## Finding the share of Sb replaced by P that gives KMgSb (P4/nmm) a chosen transverse speed of sound

This section determines the share of Sb replaced by P that brings the transverse speed of sound of KMgSb (P4/nmm) to 2.751 km/s within 0.050 km/s. The calculations use PBEsol in VASP. The setting must come from the list 0, 25, 50, 75 and 100 %, as these are the only values at which a run is possible.

A first calculation at 25 % returns 2.288 km/s. The value falls short of the target, and one point alone gives no direction. We therefore run at 75 % and find 2.757 km/s. With this value inside the tolerance, the search stops. It takes two runs in all. An interpolation between the runs puts the exact value of 2.751 km/s near 74.4 %.